For ScAg (CsCl type), we seek the share of Sc replaced by Mg that brings the mean nearest-neighbour distance to 2.906 Å, allowing a deviation of 0.007 Å. The values come from VASP 6.6.1 calculations with PBE. Calculations are available at 0, 25, 50, 75 and 100 % and at no other settings.

The search opens with a run at 0 %, which gives 2.978 Å. The first run was placed at one end of the range of settings, and its result came out too high. Only settings on one side are left to try, so the search moves to 50 %, which gives 2.941 Å. Fitting a straight line to the last two runs gives an estimate of about 97 % for the target. With 100 % as the nearest available setting, the result is 2.887 Å. A linear estimate from the last two results puts the target near 82 %. The closest setting that can be used is 75 %, where the result is 2.920 Å. No available setting meets the target of 2.906 Å within the tolerance. It lies between the results for 75 % and 100 %, which are neighbours, and the nearer one is 75 %, giving 2.920 Å. Joining the two results by a straight line gives about 86 %.

All runs described above are collected in the following table, in the order in which they were carried out.

```json
[
  {"share replaced (%)": 0, "mean nearest-neighbour distance (Å)": 2.978},
  {"share replaced (%)": 50, "mean nearest-neighbour distance (Å)": 2.941},
  {"share replaced (%)": 100, "mean nearest-neighbour distance (Å)": 2.887},
  {"share replaced (%)": 75, "mean nearest-neighbour distance (Å)": 2.920}
]
```